# Matching the band gap of HfGeO4 (Cmmm) to a target through the biaxial strain in the (001) plane

Question: which biaxial strain in the (001) plane gives HfGeO4 (Cmmm) a band gap of 1.82 eV, to within 0.01 eV? Runs with GPAW at the PBE level settle it. These calculations use structures relaxed with LDA. We can run at -1, 0, +1 and +2 % and at no other setting.

First result: 1.78 eV, at 0 %.

Since the value is too low and one run leaves the direction open, we test +1 % and get 1.75 eV.

A linear estimate from the last two runs puts the target at about -1.3 %, so we run the closest setting, -1 %, and get 1.82 eV.

After three runs, -1 % gives 1.82 eV, which meets the target.